A target maximum gap near the Fermi level among nitrogen-doped crystals that contain oxygen

Among 9 nitrogen-doped crystals that contain oxygen, we look for one with a maximum gap near the Fermi level of 1.276 eV, to within 0.050 eV. Candidates are calculated one after another with r2SCAN in VASP 6.6.1.

For each candidate, the change in volume per atom is already available from previous calculations:

```
candidate  crystal structure                     defect  change in volume (%)
MgZn2O3                 P3m1  N-doped, cell of 24 atoms                 0.883
ZrTiPb2O6               I4mm  N-doped, cell of 30 atoms                 0.322
KLaTi2O6              P4/mmm  N-doped, cell of 40 atoms                 0.625
LiCrO2                  R-3m  N-doped, cell of 28 atoms                 0.023
ScAlCO                  R-3m  N-doped, cell of 32 atoms                -0.768
Mn2CrO4                 C2/c  N-doped, cell of 28 atoms                -0.976
Na2MoO4               spinel  N-doped, cell of 28 atoms                 0.981
MgZn3O4                Pm-3m  N-doped, cell of 32 atoms                 0.057
Zr2HfTiO8              I-42m  N-doped, cell of 24 atoms                 0.766
```

For nitrogen-doped crystals that contain oxygen, earlier results indicate that the maximum gap near the Fermi level is mostly larger where the change in volume per atom is larger. The choice of candidates follows this trend.

The first candidate is N-doped Zr2HfTiO8. Its maximum gap near the Fermi level comes out at 1.998 eV.

The last result is too high, so the next candidate has a smaller change in volume per atom: N-doped LiCrO2, with 0.023 %. It gives 1.268 eV.

This crystal meets the target 1.276 eV within the tolerance, so it is the one sought. The search ends after two runs.